### Which of the crystals with the bcc structure meets the Fermi velocity target

Using r2SCAN+D3(BJ) in VASP 6.6.1, candidates from 8 crystals with the bcc structure are calculated in turn to find a Fermi velocity of 14.3 ×10⁵ m/s, within 0.2 ×10⁵ m/s.

Earlier calculations give the mean nearest-neighbour distance of every candidate:

```
candidate,mean nearest-neighbour distance (Å)
Ca,3.8065
Ag,2.8064
Al,2.7374
Li,2.9749
Sb,3.2424
Pb,3.3977
Bi,3.4019
K,4.5837
```

The choice follows earlier results for crystals with the bcc structure: those with a larger mean nearest-neighbour distance mostly have a lower Fermi velocity.

Pb is calculated first and gives 13.9 ×10⁵ m/s. Since the value is too low, Li is tried next for its smaller mean nearest-neighbour distance of 2.9749 Å. It gives 9.2 ×10⁵ m/s. For Li the value moved away from the target, against the rule of thumb. The mean nearest-neighbour distance alone does not decide, and the search continues. Since the value is too low, Al is tried next for its smaller mean nearest-neighbour distance of 2.7374 Å. It gives 16.7 ×10⁵ m/s. A straight line through the last two results puts the target at a mean nearest-neighbour distance of about 2.8134 Å. Of those left, Ag comes nearest (2.8064 Å) and gives 14.4 ×10⁵ m/s. The search ends here, with this crystal as the answer.